Let us find, among 12 point defects in crystals that contain aluminium, one whose substitution energy is 4.27 eV within 0.20 eV. We calculate the candidates one by one with PBE in VASP 6.6.1.

Here is the change in volume per atom of each candidate, taken from earlier calculations.

\begin{tabular}{lrrr}
\hline
candidate & crystal structure & defect & change in volume (\%) \\
\hline
Al7As4P3 & C2 & Ge-doped, cell of 28 atoms & 0.74 \\
Al3Ga3PN5 & P3m1 & Si-doped, cell of 36 atoms & -0.35 \\
AlW2N & P6\_3/mmc & O-doped, cell of 32 atoms & 0.21 \\
Al2AsP & P3m1 & Te-doped, +1.2\% biaxial strain in the (0001) plane, cell of 36 atoms & 0.41 \\
Ta3Al3N8 & R-3m & C-doped, cell of 28 atoms & 0.92 \\
ScAlAs2 & R-3m & Sn-doped, cell of 28 atoms & 2.67 \\
Al5W & P6\_322 & Ga-doped, cell of 36 atoms & 0.06 \\
BaAlGe & P-6m2 & Zn-doped, +2.25\% biaxial strain in the (0001) plane, cell of 24 atoms & -0.42 \\
Al3InN4 & Pm-3m & Pb-doped, cell of 32 atoms & 2.97 \\
SrAl2Si2 & P-3m1 & Sn-doped, cell of 30 atoms & 1.41 \\
AlCuRu & half-Heusler & Sn-doped, cell of 24 atoms & 1.80 \\
AlGaO3 & R3c & Ti-doped, cell of 40 atoms & 0.70 \\
\hline
\end{tabular}

To choose the next candidate, we use a trend from earlier results for point defects in crystals that contain aluminium: where the change in volume per atom is larger, the substitution energy is mostly higher too.

Our first calculation is for Si-doped Al3Ga3PN5, and it gives a substitution energy of 0.55 eV.

Being below the target, the result points to a larger change in volume per atom. For Sn-doped AlCuRu (change in volume per atom 1.80 %), the calculation gave 0.59 eV.

This is too low, so a crystal with a larger change in volume per atom is chosen next: Pb-doped Al3InN4, with a change in volume per atom of 2.97 %. It gives 4.35 eV.

This crystal meets the target, and we have found it after three runs.